**Selecting among crystals of space group Pbam by band gap**

The goal is a band gap of 0.81 eV, within 0.20 eV, and the candidates are 14 crystals of space group Pbam. Calculations with r2SCAN in VASP 6.6.1 are done for one candidate at a time.

The following table gives the volume per atom of the candidates, based on earlier calculations.

```json
[
  {"candidate": "Nb2O5", "volume per atom (Å³)": 17.139},
  {"candidate": "Sr2PbO4", "volume per atom (Å³)": 15.771},
  {"candidate": "Mg2SiO4", "volume per atom (Å³)": 8.757},
  {"candidate": "V2O5", "volume per atom (Å³)": 13.584},
  {"candidate": "Ca2PbO4", "volume per atom (Å³)": 13.908},
  {"candidate": "Cd2SnO4", "volume per atom (Å³)": 12.776},
  {"candidate": "Nb2Pd3Se8", "volume per atom (Å³)": 23.382},
  {"candidate": "Ca2HfO4", "volume per atom (Å³)": 13.111},
  {"candidate": "Ta2S5", "volume per atom (Å³)": 26.421},
  {"candidate": "Zn2SnO4", "volume per atom (Å³)": 11.607},
  {"candidate": "Nb2S5", "volume per atom (Å³)": 26.873},
  {"candidate": "Cd2PbO4", "volume per atom (Å³)": 13.534},
  {"candidate": "Nb2Se5", "volume per atom (Å³)": 30.231},
  {"candidate": "Ta2O5", "volume per atom (Å³)": 17.287}
]
```

The selection is guided by a trend seen in earlier results for crystals of space group Pbam: a larger volume per atom mostly comes with a smaller band gap.

A first calculation for V2O5 gives a band gap of 1.55 eV. The result is above the target. We therefore move to a crystal with a larger volume per atom, namely Nb2O5 (17.139 Å³), which gives 3.02 eV. The result for Nb2O5 moved away from the target, against the rule of thumb, so the volume per atom does not settle the matter on its own. The search continues. Since the value is too high, the next choice is Ta2S5, with a larger volume per atom of 26.421 Å³. The result is 0.80 eV. That value is close enough to 0.81 eV, so this crystal is the one sought, found after three runs.